The pressure at which CoSn (P6/mmm) attains a given phonon-limited resistivity at 300 K

At what pressure does the phonon-limited resistivity at 300 K of CoSn (P6/mmm) come to 9.0 μΩ cm, within 0.2 μΩ cm? This is settled by calculations with PBEsol in the unnamed plane-wave code. No settings other than 0, 5, 10 and 20 GPa were accessible to the calculations.

Starting at 0 GPa, the result is 10.0 μΩ cm. The first run, at the extreme end of the available settings, gives a value above the target, so only the settings on one side remain. The next is 5 GPa, which gives 8.9 μΩ cm. With this value inside the tolerance, no further runs are needed. An interpolation between the runs places exactly 9.0 μΩ cm at about 4.55 GPa.